The search seeks, among 14 crystals of space group R3m, one with a minimum direct gap of 2.5 eV to within 0.1 eV, calculating each candidate in turn with r2SCAN in VASP.

Earlier calculations provide the formation energy for every candidate, as shown below.

```
candidate    formation energy (eV/atom)
AlGa4Sb5                         −0.231
HfGeO3                           −2.737
YGe3H3O6                         −1.505
CdPbTe2                          −0.399
MgZn4Te5                         −0.654
In2O3                            −1.769
Zn2Hg2SeS3                       −0.527
BaSrZr2O6                        −3.622
RbScPBr                          −1.485
Ge4SnTe4Se                       −0.110
InB3Sb2P2                         0.155
Cd2AsI                           −0.401
KGeI3                            −0.972
Cd2SnPb2Se5                      −0.605
```

Candidates are selected according to a trend among crystals of space group R3m: earlier results show that a higher formation energy mostly goes with a smaller minimum direct gap.

The first calculation, of HfGeO3, yields 4.1 eV. To lower the result, YGe3H3O6, with a higher formation energy of −1.505 eV/atom, is calculated next: 2.5 eV. This crystal is therefore the one sought, and the search ends.